An elastic constant C11 of 225 GPa, within 10 GPa, is the target for a search among 12 crystals of three elements. Each candidate is calculated in turn with PET-OMat-S in UPET 0.3.1.

The table below lists the volume per atom of each candidate, taken from earlier calculations.

| candidate | volume per atom (Å³) |
|---|---|
| Al3Cu2Rh (P4/mmm) | 13.4 |
| GaAlN2 (R-3m) | 9.1 |
| CoPdSn2 (P-3m1) | 18.9 |
| Zn5Te4S (I4/mmm) | 24.1 |
| TaNbCo4 (P-6m2) | 12.7 |
| LaYGe4 (P6/mmm) | 23.0 |
| TaVSe8 (P422) | 22.1 |
| Ta2PtO6 (P4_2/mnm) | 12.5 |
| Hf3Si3N8 (R-3m) | 11.0 |
| NbSnH4 (R-3m) | 9.1 |
| Zr3Hf2Al (R32) | 21.8 |
| Al3NiPt (P3m1) | 15.1 |

The choice is guided by earlier results for crystals of three elements, in which a larger volume per atom mostly came with a lower elastic constant C11. The first candidate is TaVSe8, with a calculated elastic constant C11 of 107 GPa. A smaller volume per atom is sought because the last value is too low. The candidate CoPdSn2 (18.9 Å³) is taken and gives 144 GPa. By linear estimate, the target corresponds to a volume per atom of about 11.9 Å³. The next candidate is therefore Ta2PtO6, whose volume per atom is 12.5 Å³. It gives 226 GPa. This result is close enough to 225 GPa, and the crystal is taken as the one sought. In total, three runs were made.